**Search for a target ionisation energy among films with (100) faces**

Which of 10 films with (100) faces has an ionisation energy of 7.2 eV, within 0.1 eV? To answer this, the ionisation energy is calculated for one candidate at a time with PBE in GPAW.

Each candidate's band gap, from earlier calculations, appears in the table below.

```
candidate        crystal structure              film  band gap (eV)
Si3GeSn2(100)                 Imm2   4.2 Å, H-capped            1.3
Si3Ge(100)                    P2/m  19.2 Å, H-capped            0.7
SiO2(100)                 P4_32_12             7.6 Å            5.5
Ge4Se5S3(100)                   C2            10.2 Å            1.3
NbSi2BiO8(100)               I-4m2            10.3 Å            1.7
Pb3SeS2(100)                  C2/m            19.3 Å            0.4
GaIn2Sb2As(100)               Imm2             8.9 Å            0.8
AlPO4(100)                     I-4            10.2 Å            3.9
TiO2(100)                 I4_1/amd             7.6 Å            2.4
AlIn2N3(100)                Cmc2_1             5.1 Å            0.3
```

Previous results show a trend within films with (100) faces: a larger band gap mostly goes with a higher ionisation energy. The search uses this to choose.

The first candidate is AlIn2N3(100), with a calculated ionisation energy of 4.8 eV. This is too low, so a crystal with a larger band gap comes next: TiO2(100), whose band gap is 2.4 eV. It gives 7.2 eV. This crystal is therefore the one sought, and the search ends.